## Searching crystals that contain fluorine for a given elastic constant C44

Among 10 crystals that contain fluorine, one is sought whose elastic constant C44 is 9 GPa, within 1 GPa. Each candidate is calculated in turn, using SevenNet-l3i5 in SevenNet. Below, the formation energy of each candidate is given. All values stem from earlier calculations.

| candidate | structure | formation energy (eV/atom) |
|---|---|---|
| KSnF3 | cubic perovskite | −2.466 |
| CsRbClF | P4mm | −2.292 |
| Cs4PtIrF12 | P-3m1 | −2.234 |
| RbKCa2F6 | Fm-3m | −3.496 |
| BaPbF4 | R-3m | −3.175 |
| RbMg2BO3F2 | R32 | −2.809 |
| Cd4CF4 | I4/mmm | −1.182 |
| Al2GaF9 | P4/mmm | −3.256 |
| Cs2AuF4 | I4/mmm | −2.012 |
| BaCa2F6 | P-3m1 | −3.911 |

Earlier results for crystals that contain fluorine show that those with a higher formation energy mostly have a lower elastic constant C44. This guides the choice. First, CsRbClF is calculated. The result is 1 GPa. Since this is too low, RbMg2BO3F2 is chosen next. Its formation energy, −2.809 eV/atom, is lower. It gives 9 GPa. The value is close enough to 9 GPa. This crystal is therefore the answer.